## The share of W replaced by Mo at which WO3 (ReO3 type) reaches a chosen band gap

The task is to find the share of W replaced by Mo at which the band gap of WO3 (ReO3 type) reaches 0.238 eV, within 0.030 eV. We answer it with PBE calculations in VASP 6.6.1. Calculations are available only at 0, 25, 50 and 100 %, so the answer has to be chosen from among these settings.

We begin at 25 % and obtain 0.403 eV. The value is above the target, but one run alone does not show the direction, so we try 100 % next and obtain 0.000 eV.

Drawing a straight line through the last two results, we expect the target near 56 %. We therefore run at 50 %, the closest available setting, and obtain 0.226 eV. With this result inside the tolerance, the search is finished.